I searched 12 crystals that contain phosphorus for one with an effective electron mass of 0.477 mₑ, allowing 0.020 mₑ either way. The effective electron mass of each candidate came from a separate PBEsol calculation in VASP 6.6.1. Here is the minimum direct gap of each candidate, taken from earlier calculations:

| candidate | structure | minimum direct gap (eV) |
|---|---|---|
| AlPO4 | I-4 | 5.7 |
| Cs4ZnAsP | R3m | 1.2 |
| AlGa3InAs4P | Cm | 0.5 |
| Al8Sb6AsP | Amm2 | 0.7 |
| ZrP2S6 | Fdd2 | 2.1 |
| B2PN | Cm | 1.0 |
| MgGePN | P3m1 | 1.8 |
| Sr2PCl | R-3m | 1.4 |
| Al3BAsP3 | Pmm2 | 0.6 |
| Ga5Sb2AsP2 | Cm | 0.3 |
| BP | zinc blende | 3.4 |
| CsPH2O4 | P2_1/m | 5.4 |

Among crystals that contain phosphorus, a larger minimum direct gap has mostly gone with a larger effective electron mass in earlier results. I used that to guide the choice. Starting with Al3BAsP3, the calculated effective electron mass is 0.395 mₑ. Too low, so the next choice is a crystal whose minimum direct gap is larger. That is B2PN, at 1.0 eV, and it comes out at 0.456 mₑ. A linear estimate from the last two runs gives a minimum direct gap of roughly 1.1 eV. The nearest crystal still available is Cs4ZnAsP (1.2 eV), with a result of 0.274 mₑ. Against expectation, the result for Cs4ZnAsP is further from the target. The minimum direct gap is evidently not the whole story, so the search continues. Since the value falls short, the next candidate is MgGePN, whose minimum direct gap of 1.8 eV is larger. The result is 0.317 mₑ. The last two results, joined by a straight line, reach the target at a minimum direct gap near 4.0 eV. BP is the nearest remaining candidate, at 3.4 eV, and comes out at 0.306 mₑ. The rule of thumb did not hold for BP, whose value moved away from the target. The minimum direct gap is only part of the picture, and the search goes on. Since the value falls short, the next candidate is CsPH2O4, whose minimum direct gap of 5.4 eV is larger. The result is 0.471 mₑ. That is close enough to 0.477 mₑ, so the search stops with this crystal.